### A survey of films with (110) faces for a chosen ionisation energy

Our goal is an ionisation energy of 4.440 eV, within 0.100 eV, and the candidates are 10 films with (110) faces. Each is calculated separately with PW91 using SIESTA. It should be kept in mind that the geometries come from a prior relaxation with PBEsol.

Earlier calculations give the band gap of each candidate, and these values are listed in the table below.

```
candidate      crystal structure                     film  band gap (eV)
Pb5Se4S(110)              I4/mmm                    6.1 Å            1.3
Al5Ga2N7(110)                  –  11 Å, Ga at the surface            2.5
Ba2YNbO6(110)              Fm-3m                   11.9 Å            2.9
YSc4N5(110)               I4/mmm                    4.6 Å            0.3
CdGeAs2(110)               I-42d                    8.4 Å            0.6
Al5B2N7(110)                   –   11 Å, B at the surface            1.2
Sn2SeS3(110)                Imm2                    5.2 Å            1.1
V2Zn2O7(110)                C2/m                   15.1 Å            2.2
In2Si2O7(110)               C2/m                    5.2 Å            2.1
InAs(110)            zinc blende                   10.8 Å            0.8
```

The choice of candidates is guided by what earlier results show for films with (110) faces, namely that those with a larger band gap mostly have a higher ionisation energy.

1. The first candidate is YSc4N5(110), and its ionisation energy comes out as 2.760 eV.
2. That result is too low, so a crystal with a larger band gap comes next: Pb5Se4S(110), whose band gap is 1.3 eV. It gives 4.399 eV.

This crystal is therefore the one the search was looking for.